Matching a target mean nearest-neighbour distance in TlBi (CsCl type) by varying the pressure

The mean nearest-neighbour distance of TlBi (CsCl type) is to be brought to 3.364 Å, within 0.002 Å. The required pressure is found by runs with PBEsol, done in GPAW. Runs are possible only at 0, 0.5, 1 and 1.5 GPa.

The starting point is 1 GPa. There, 3.342 Å is found.

The present value is too low. The side to search is set by a known relation: pressure usually brings the atoms closer together. Accordingly 0 GPa is used. It yields 3.364 Å. The target of 3.364 Å is therefore reached within the tolerance. The search stops here.